# Identification of a crystal with the required effective hole mass among crystals of space group Imm2

Among 9 crystals of space group Imm2, one with an effective hole mass of 1.252 mₑ within 0.050 mₑ is searched for. Each candidate is calculated in turn with PBE using VASP. From previous calculations, the band gap is available for each candidate. These values are given below.

```
candidate    band gap (eV)
Hf2SiSnO8             2.38
MgZn4Te4Se            1.16
Al5SbP4               0.58
Ga3In2AsP4            0.64
Al3Ga2As2P3           1.51
Zn2BeTeS2             1.30
AlGaTlP3              0.70
ScAlBi2O6             1.71
Al4InSb5              0.79
```

In choosing among the candidates, use is made of the observation that, for crystals of space group Imm2, a larger band gap mostly goes with a larger effective hole mass.

Al3Ga2As2P3 is calculated first, giving 0.241 mₑ.

The result is too low. Hf2SiSnO8, whose band gap is larger at 2.38 eV, follows and gives 1.979 mₑ.

Since the value is too high, ScAlBi2O6 is calculated next for its smaller band gap of 1.71 eV. The result is 1.287 mₑ.

With three runs made in total, this crystal is identified as the one sought.